At which share of In replaced by Al does the density of GaIn2Sb2P (I-4m2) come to 5.33 g/cm³, within 0.06 g/cm³? I answered this with LDA calculations in CP2K. The available settings are 0, 25, 50, 75 and 100 %. No runs are possible between or beyond these values.

The search began at 50 %, with a result of 5.02 g/cm³. The value is too low, and one run alone does not show the direction. A second run at 0 % gave 5.54 g/cm³. The last two runs put the target at about 20 % on a straight line. At 25 %, the nearest available setting, I got 5.29 g/cm³. Since this lies within the tolerance, no further runs were needed. The search took three runs in total.